# How the lattice parameter a of AlBPN (P3m1) responds to share of P replaced by Sb

We seek the share of P replaced by Sb for which the lattice parameter a of AlBPN (P3m1) equals 3.16 Å within 0.01 Å. The calculations are done with PBEsol using GPAW. Runs were possible only at the settings 0, 33.3, 66.7 and 100 %.

A first calculation at 33.3 % returns 3.23 Å.

This is too high. One run does not show which direction to go, so a second run is made at 66.7 %. It gives 3.31 Å.

A straight line through the last two runs reaches the target at about 4 %. The nearest available setting is 0 %. It gives 3.16 Å.

The tolerance is met, and the search stops after three runs.